Goal: find the biaxial strain in the (0001) plane at which the density of Ga2Ge2Te5 (R3m) equals 6.50 g/cm³ to within 0.01 g/cm³. Method: LDA calculations in SIESTA 5.4.2. The available settings are -0.75, 0, +0.75 and +1.5 %. Values between them cannot be run.

Starting at 0 %, the calculation gives 6.60 g/cm³. The next run uses +0.75 % and gives 6.55 g/cm³. This choice follows from two facts: the value so far is too high, and stretching a crystal usually lowers its density. A linear estimate from the last two runs puts the target near +1.50 %. We use the closest available setting, +1.5 %. It gives 6.50 g/cm³. The run at +1.5 % gives 6.50 g/cm³ and meets the target. In total, three runs were made.